Question: which of 10 crystals of space group Pmmm reaches a formation energy of -2.461 eV/atom, within 0.100 eV/atom? I compute candidates one by one using PBE in GPAW.

Known values of the mean atomic mass for the candidates:

| candidate | mean atomic mass (u) |
|---|---|
| HfTiWMoO8 | 52.8 |
| Cu3SiTe | 69.3 |
| Fe2CoNi | 57.3 |
| AlCuGeAs2 | 62.6 |
| LiLaMgP2 | 46.4 |
| Sn2Pb2TeSe3 | 127.0 |
| Cu3Pt3Si2 | 104.0 |
| ZrGeO4 | 38.0 |
| GeSnO4 | 42.6 |
| Na2In3Sn3 | 93.3 |

Guide for the choice: in earlier results for crystals of space group Pmmm, crystals with a higher mean atomic mass have mostly had a higher formation energy. My first run is for LiLaMgP2. The formation energy is -0.895 eV/atom. Above the target, so the next candidate should have a lower mean atomic mass. ZrGeO4, at 38.0 u, gives -2.398 eV/atom. This crystal meets the target, which ends the search after two runs.